**Finding the biaxial strain in the (0001) plane that gives EuAl2Si2 (P-3m1) a target mean nearest-neighbour distance**

We look for the biaxial strain in the (0001) plane at which EuAl2Si2 (P-3m1) has a mean nearest-neighbour distance of 2.643 Å, within 0.003 Å, and run PBEsol calculations in VASP to find it. A run is possible at 0, +1.2, +2.4 and +3.6 %, and at no setting in between or beyond.

The search begins at +1.2 %, which gives 2.623 Å.

The value so far is too low. Since stretching a crystal usually moves its atoms apart, the search moves to +2.4 %, which gives 2.643 Å.

This value falls within the tolerance of the target, so the search ends here after two runs.